**Search for the biaxial strain in the (001) plane that yields a specified mean nearest-neighbour distance in CsRbICl (P4mm)**

The question addressed here is which biaxial strain in the (001) plane yields a mean nearest-neighbour distance of 3.352 Å for CsRbICl (P4mm), within 0.006 Å. It is answered by optB88-vdW calculations in CP2K. Only the settings -3.6, -2.4, -1.2 and 0 % could be sampled in the runs.

The first calculation, at 0 %, gives 3.475 Å. The last value was found to be too high. This points to the side of -1.2 %, because stretching a crystal usually moves its atoms apart, and a value of 3.439 Å was obtained with that setting. A straight line through the last two results reaches the target at about -4.1 %. The nearest available setting, -3.6 %, gives 3.353 Å. The result therefore agrees with the target of 3.352 Å within the tolerance, so no further runs were made. In total, three runs were required.